## Matching a wanted work function within films that contain silicon

Among 10 films that contain silicon, one with a work function of 4.70 eV, within 0.03 eV, is sought. Calculations use PBEsol in GPAW 26.7.0, for one candidate at a time.

Earlier calculations give the mean nearest-neighbour distance of each candidate. The table lists these values.

| candidate | crystal structure | film | mean nearest-neighbour distance (Å) |
|---|---|---|---|
| NiPtSiGe(010) | Pmc2_1 | 11.8 Å | 2.350 |
| ZrCo2Si2(100) | I4/mmm | 3.7 Å | 2.309 |
| IrSi(001) | Pnma | 6.3 Å | 2.376 |
| ScCo2Si2(100) | I4/mmm | 7.5 Å | 2.335 |
| WMoSi2Ge2(100) | – | 8 Å, Ge at the surface | 2.604 |
| SiGeSn2(010) | – | 8 Å, Sn at the surface | 2.597 |
| WSi2(001) | I4/mmm | 15.7 Å | 2.569 |
| TiSiGe(100) | Fdd2 | 7.3 Å | 2.513 |
| TiSi2(001) | Cmcm | 8.9 Å | 2.469 |
| Zr2Si(101) | I4/mcm | 10.3 Å | 2.713 |

Among films that contain silicon, earlier results link a larger mean nearest-neighbour distance to a smaller work function in most cases. This guides the search. For TiSiGe(100), the first candidate, the work function is 4.03 eV. The result is too low. We turn to a smaller mean nearest-neighbour distance and choose ZrCo2Si2(100) (2.309 Å). It yields 4.72 eV. This meets the target of 4.70 eV, so the search ends here.